This section identifies a crystal among 10 crystals of two elements whose minimum optical phonon frequency equals 979.02 cm⁻¹ within 40.00 cm⁻¹. Each candidate is calculated in turn with r2SCAN in VASP.

The table below gives the mean nearest-neighbour distance of every candidate from earlier calculations.

| candidate | mean nearest-neighbour distance (Å) |
|---|---|
| ScH2 (fluorite) | 2.066 |
| TiGe (NiAs type) | 2.621 |
| LaH2 (fluorite) | 2.451 |
| BaIn3 (Cu3Au type) | 3.532 |
| YH2 (fluorite) | 2.251 |
| Al3W (I4/mmm) | 2.693 |
| Ge3Sn (Cmcm) | 2.499 |
| Ca2Si (Pnma) | 3.027 |
| Si9Ge (I-4) | 2.359 |
| Al3Cu2 (P-3m1) | 2.456 |

The choice of candidates follows a trend seen in earlier results for crystals of two elements. In these, a larger mean nearest-neighbour distance usually comes with a lower minimum optical phonon frequency.

The first candidate is LaH2, whose minimum optical phonon frequency comes out at 804.12 cm⁻¹. The value falls short of the target. We therefore choose YH2, whose mean nearest-neighbour distance is smaller at 2.251 Å, and obtain 927.04 cm⁻¹. From a straight line through the two most recent results, the target corresponds to a mean nearest-neighbour distance of about 2.166 Å. The closest remaining crystal is ScH2 (2.066 Å), with a result of 997.09 cm⁻¹. This crystal is therefore the one we look for, and the search ends.